I looked for a crystal among 15 crystals of three elements whose density is 5.825 g/cm³ to within 0.200 g/cm³, computing one at a time with SevenNet-0 in SevenNet 0.13.0. Candidates and their known mean atomic mass:

| candidate | mean atomic mass (u) |
|---|---|
| HfB2O5 (P2_1/c) | 35.0 |
| NbInO4 (Cmmm) | 45.3 |
| YOF (R-3m) | 41.3 |
| Fe8W3Mo (P3m1) | 91.2 |
| CdSiO3 (R-3) | 37.7 |
| LiPd2Bi (Pm-3m) | 107.2 |
| Ni6SiGe (P4/mmm) | 56.6 |
| GeSiO3 (Amm2) | 29.7 |
| Au2IO3 (R-3m) | 94.8 |
| ScAlN2 (P4/mmm) | 25.0 |
| TaPbSe2 (P-6m2) | 136.5 |
| AlBiO3 (R-3) | 56.8 |
| GdYN2 (P4/mmm) | 68.5 |
| BaCu2As2 (I4/mmm) | 82.9 |
| Si2PbN4 (I-42d) | 45.6 |

Earlier results for crystals of three elements show that a higher mean atomic mass mostly goes with a higher density, which guides the choice here. First up: LiPd2Bi, giving 10.085 g/cm³. Since the value is too high, the next candidate is Si2PbN4, whose mean atomic mass is lower (45.6 u). Result: 6.208 g/cm³. Above the target. A lower mean atomic mass is tried with YOF (41.3 u), which gives 5.070 g/cm³. Fell short. Next, NbInO4, whose mean atomic mass is higher at 45.3 u, gives 5.830 g/cm³. That is the one, so no further candidates need to be checked.